Among 17 crystals of two elements, one with a mean nearest-neighbour distance of 2.76 Å is sought. The tolerance is 0.04 Å. Candidates are calculated one after the other with rVV10 in VASP 6.6.1. For all candidates, the mean atomic mass is known in advance. The values follow.

| candidate | structure | mean atomic mass (u) |
|---|---|---|
| Bi2Te3 | R3m | 160.15 |
| BP | wurtzite | 20.89 |
| NbTe | P-3m1 | 110.25 |
| PbSe | C2/m | 143.09 |
| TiNb | CsCl type | 70.39 |
| V3Si | Pm-3n | 45.23 |
| SnSe2 | CdI2 type | 92.22 |
| HfO2 | Pca2_1 | 70.16 |
| AsS2 | C2/m | 46.35 |
| Al4C3 | R-3m | 20.57 |
| Na2S | antifluorite | 26.01 |
| FeSi2 | P4/mmm | 37.34 |
| HgS | zinc blende | 116.33 |
| Al2Pt | I4/mmm | 83.01 |
| InSe | R3m | 96.90 |
| ReTe2 | CdI2 type | 147.14 |
| BN | WC type | 12.41 |

Earlier results cover crystals of two elements. In them, a larger mean nearest-neighbour distance usually accompanies a higher mean atomic mass. That trend guides which candidate comes next.

A first calculation for Al2Pt gives 2.62 Å. Too low. The next pick is SnSe2, whose mean atomic mass is higher, at 92.22 u. The result is 2.79 Å. That is the crystal looked for. No further candidates are needed.